### Search for a target formation energy among crystals that contain tantalum

To find which of 10 crystals that contain tantalum had a formation energy of -1.2782 eV/atom (tolerance 0.0300 eV/atom), I calculated the formation energy candidate by candidate using UPET with PET-OMat-S.

I started from the volume per atom values that earlier calculations had produced for the candidates:

| candidate | volume per atom (Å³) |
|---|---|
| LaMg2TaN4 (I-4m2) | 13.1 |
| Ta2Si3Ge (F222) | 16.5 |
| ZrTa2C3 (P-3m1) | 11.8 |
| Ta3Co3SiGe2 (P-6) | 14.0 |
| TaMo (P4/nmm) | 16.9 |
| HfTa2NbN4 (Pmm2) | 11.2 |
| TaNb2CN2 (Imm2) | 11.2 |
| TaNb2P3 (Cm) | 16.1 |
| TaC (P6_3/mmc) | 13.2 |
| TaSnS8 (P422) | 22.3 |

Among crystals that contain tantalum, earlier results showed volume per atom and formation energy mostly rising together: a larger volume per atom usually meant a higher formation energy. This guided the choice.

The first candidate was Ta2Si3Ge, and its formation energy came out as 0.2164 eV/atom.

The result was above the target, so the next candidate needed a smaller volume per atom. I chose HfTa2NbN4 (11.2 Å³), which gave -1.2801 eV/atom.

Since that was close enough to -1.2782 eV/atom, this crystal was the one sought.